**Screening films that contain gallium by ionisation energy**

Using PBE in CP2K, we calculate the ionisation energy of 10 films that contain gallium one at a time until one lies within 0.10 eV of 4.65 eV. Before the calculations, each structure was relaxed using PBEsol. The table below lists the band gap of each candidate from earlier calculations.

<table>
<tr><th>candidate</th><th>crystal structure</th><th>film</th><th>band gap (eV)</th></tr>
<tr><td>Al4GaAs5(100)</td><td>I-4</td><td>18.0 Å</td><td>0.654</td></tr>
<tr><td>Ga2InN3(10-10)</td><td>–</td><td>8 Å, In at the surface</td><td>0.325</td></tr>
<tr><td>Ga2SbAs(11-20)</td><td>R3m</td><td>10.4 Å</td><td>0.605</td></tr>
<tr><td>GaPO4(100)</td><td>I-4</td><td>9.9 Å</td><td>3.287</td></tr>
<tr><td>GaIn2SbAs2(11-20)</td><td>P3m1</td><td>4.3 Å</td><td>1.375</td></tr>
<tr><td>GaIn2As3(100)</td><td>Imm2</td><td>8.4 Å</td><td>0.979</td></tr>
<tr><td>AlGaO3(100)</td><td>C2/m</td><td>11.7 Å</td><td>3.150</td></tr>
<tr><td>Ga4InSb5(11-20)</td><td>R3m</td><td>4.4 Å</td><td>0.993</td></tr>
<tr><td>Sc2AlGaN4(110)</td><td>P4/mmm</td><td>6.5 Å</td><td>0.297</td></tr>
<tr><td>Sc4GaN5(110)</td><td>C2/m</td><td>11.9 Å</td><td>0.743</td></tr>
</table>

Among films that contain gallium, a larger band gap has mostly gone with a higher ionisation energy in earlier results. The search uses this to choose candidates.

The search begins with GaPO4(100), which gives 8.48 eV. The result exceeds the target. We pick a crystal with a smaller band gap, Ga2InN3(10-10) at 0.325 eV, and obtain 4.73 eV. This crystal is the one that was looked for, and the search ends.